## Screening crystals that contain gallium by maximum lasting d-shell moment

Which of 10 crystals that contain gallium has a maximum lasting d-shell moment of 1.53 μB, within 0.10 μB? The maximum lasting d-shell moment is calculated with PBEsol+DMFT in w2dynamics 1.1.5 on the bands of Quantum ESPRESSO 7.5, one candidate at a time. The crystal structures were relaxed beforehand with PBEsol, a different method from the one used for these values. The calculations assume a paramagnet at 600 K. For each candidate, the maximum instantaneous d-shell moment was obtained in earlier calculations. The values are collected here.

| candidate | structure | max. instantaneous moment of a d shell (μB) |
|---|---|---|
| Mn3Ga4 | Immm | 3.26 |
| VGaCo2 | Heusler | 1.82 |
| GaFe2AgTe4 | P1 | 2.87 |
| GaFe3 | P6_3/mmc | 2.19 |
| Mn6AlGa | P4/mmm | 2.45 |
| VGaCo2 | Pm-3m | 1.87 |
| LuGa5Co | P4/mmm | 1.35 |
| GaRu3Ge2 | P6/mmm | 1.50 |
| Mn12Al3Ga | Im-3m | 2.59 |
| GaNi | CsCl type | 0.95 |

To pick the next candidate, we use a trend seen in earlier results for crystals that contain gallium: a larger maximum instantaneous d-shell moment mostly comes with a larger maximum lasting d-shell moment.

The first candidate is LuGa5Co, with a maximum lasting d-shell moment of 0.06 μB. The result is too low, so the search moves to a larger maximum instantaneous d-shell moment. For Mn6AlGa, with 2.45 μB, the value is 1.58 μB. This crystal matches the target of 1.53 μB within the tolerance, so it is the one we were looking for.